**Which of the crystals that contain oxygen has the wanted shear modulus**

Among 11 crystals that contain oxygen, a crystal with a shear modulus of 60.4 GPa, within 3.0 GPa, is sought. Each shear modulus comes from a PBEsol calculation in VASP 6.6.1, done one candidate after another. Values of the volume per atom from earlier calculations are collected below for all candidates.

\begin{tabular}{lr}
\hline
candidate & volume per atom (Å³) \\
\hline
LiWO3 (R-3c) & 10.47 \\
V2ZnCdO7 (C2) & 12.95 \\
Ba2HgTeO6 (Fm-3m) & 15.14 \\
Ca2CuO3 (Immm) & 12.27 \\
ZnWO4 (F-43m) & 25.89 \\
LiAu3O2 (R-3m) & 15.82 \\
Li2TaBiO6 (R3) & 11.05 \\
GaBO3 (R-3c) & 8.62 \\
BaSbPO2 (P4/mmm) & 18.15 \\
Li3NbO4 (I-42m) & 11.31 \\
NaReO4 (I4\_1/a) & 13.94 \\
\hline
\end{tabular}

The choice is guided by earlier results for crystals that contain oxygen: those with a larger volume per atom mostly have a lower shear modulus.

First, NaReO4 is calculated, giving 13.5 GPa.

Too low. Next comes GaBO3, whose volume per atom is smaller at 8.62 Å³, and it gives 107.2 GPa.

From a linear estimate through the last two results, the target lies near a volume per atom of 11.28 Å³. The closest remaining candidate is Li3NbO4, at 11.31 Å³, giving 31.5 GPa.

A straight line through the last two results puts the target at a volume per atom of about 10.28 Å³. Of those left, LiWO3 comes nearest (10.47 Å³), and it gives 91.5 GPa.

Li2TaBiO6 follows, as its volume per atom of 11.05 Å³ is larger and the last result was too high. The result is 81.9 GPa.

Across five runs, the search did not find the wanted crystal. Going by the results and the guiding rule, its volume per atom ought to be between 11.05 Å³ and 11.31 Å³. None of the untried candidates is in that range. The closest result came from Li2TaBiO6, at 81.9 GPa.